Target: lattice parameter a of HgPbS2 (R-3m) equal to 3.9328 Å (tolerance 0.0060 Å). Varied: pressure. Method: PET-OMAD-S, UPET 0.3.1. The permitted settings are 0, 2, 4, 6 and 8 GPa. No other values can be requested.

The first run, at 2 GPa, gives 4.0072 Å. 6 GPa is chosen next. The value so far is too high, and pressure usually shortens the lattice parameters. The run with 6 GPa gives 3.9504 Å.

A linear estimate based on the last two runs gives 7.2 GPa. The closest available setting is 8 GPa. It yields 3.9301 Å. The result matches 3.9328 Å within the tolerance. The search ends after three runs.